Goal: find the biaxial strain in the (001) plane that gives FeO (rock salt) a Fermi velocity of 3.265 ×10⁵ m/s, to within 0.003 ×10⁵ m/s. Each run is a PW91 calculation in SIESTA. All crystal structures had been relaxed with PBEsol before these calculations. The available settings are -1, -0.5, 0, +0.5 and +1 %. No other settings can be run.

Starting at 0 % yields 3.253 ×10⁵ m/s. The result is below the target. A single run cannot tell the direction, so the next one is at −0.5 %. It gives 3.266 ×10⁵ m/s.

This is within the tolerance, so the search ends. Exactly 3.265 ×10⁵ m/s would need about −0.462 %, by interpolation between runs.